Among 10 crystals that contain nitrogen, the aim is to find one whose formation energy equals -0.8094 eV/atom to within 0.0400 eV/atom. Candidates are calculated one after another with PBEsol in VASP.

The volume per atom of the candidates, as obtained in earlier calculations, is summarised in the following table.

| candidate | volume per atom (Å³) |
|---|---|
| TiWCN (R3m) | 9.898 |
| AlGa3AsN3 (R3m) | 13.427 |
| TaNb3N4 (Pmmm) | 10.496 |
| NbCrN2 (Pmm2) | 9.284 |
| Nb2CN (Pmmn) | 10.780 |
| GaIn2N3 (Cm) | 14.044 |
| Al3AsN2 (P3m1) | 13.525 |
| ScInCo6N2 (P4/mmm) | 10.860 |
| ScGaN2 (R3m) | 12.826 |
| TiNbCN (R3m) | 10.210 |

For crystals that contain nitrogen, earlier results indicate that the volume per atom and the formation energy mostly rise together: a larger volume per atom tends to accompany a higher formation energy. The choice of candidates follows this.

The search starts with ScInCo6N2, whose formation energy comes out as -0.2810 eV/atom.

The result lies above the target. The search therefore moves to NbCrN2, whose volume per atom is smaller at 9.284 Å³, and obtains -0.9597 eV/atom.

A straight line through the last two results places the target at a volume per atom of about 9.633 Å³. Of the remaining candidates, TiWCN comes closest with 9.898 Å³, and it gives -0.8042 eV/atom.

This is the crystal that was looked for, and the search ends.